Sought is the crystal among 11 crystals that contain tin with a maximum zone-centre phonon frequency without LO shift of 939 cm⁻¹, within 20 cm⁻¹. The maximum zone-centre phonon frequency without LO shift is calculated one candidate at a time with AM05 in SIESTA 5.4.2.

Earlier calculations give the following values of bulk modulus for the candidates.

| candidate | structure | bulk modulus (GPa) |
|---|---|---|
| Ag5Sn | R32 | 111 |
| GeSn2S3 | P-3m1 | 62 |
| NaSn3 | Cu3Au type | 39 |
| Mg2SiSnO6 | Cm | 82 |
| MgSn2As2 | R-3m | 52 |
| LiAlSn | half-Heusler | 46 |
| BaSnO3 | cubic perovskite | 131 |
| Sn5Te4S | I4/mmm | 49 |
| MgSn2Bi2 | R-3m | 43 |
| MgSnN2 | R3m | 113 |
| TiSnO3 | P4mm | 70 |

Earlier results for crystals that contain tin show that those with a higher bulk modulus mostly have a higher maximum zone-centre phonon frequency without LO shift. This is used to guide the choice of candidates.

TiSnO3 is calculated first, giving 768 cm⁻¹.

Since the value is too low, Mg2SiSnO6 is calculated next for its higher bulk modulus of 82 GPa. The result is 931 cm⁻¹.

The search among the crystals ends here, since this one fulfils the condition.